Which of 11 crystals of space group R3m has a Young's modulus of 459 GPa, within 9 GPa? We calculate the Young's modulus for one candidate at a time, with PET-MAD-S 1.6 in UPET 0.3.1.

Past calculations have worked out the mean nearest-neighbour distance for each of these crystals. The table below collects them.

| candidate | mean nearest-neighbour distance (Å) |
|---|---|
| SiPb2C | 2.418 |
| TiTaNb2N4 | 2.152 |
| AlAuN2 | 1.951 |
| Ga3Pt2Sn | 2.578 |
| Ba3Sr2Al9 | 3.008 |
| Al4InAs3P2 | 2.439 |
| WMoB4 | 1.940 |
| MgHgTeSe | 2.700 |
| InCuSeS | 2.414 |
| Ga5SbAsP3 | 2.400 |
| Al2Ga2Sb3As | 2.584 |

Earlier results for crystals of space group R3m show a pattern. Those with a larger mean nearest-neighbour distance mostly have a lower Young's modulus. This guides the choice of the next candidate. The first candidate is Ga5SbAsP3. Its Young's modulus comes out at 105 GPa. The result is below the target. We turn to a crystal with a smaller mean nearest-neighbour distance: WMoB4, at 1.940 Å. Its result is 456 GPa. So the search has found its crystal. It took two runs.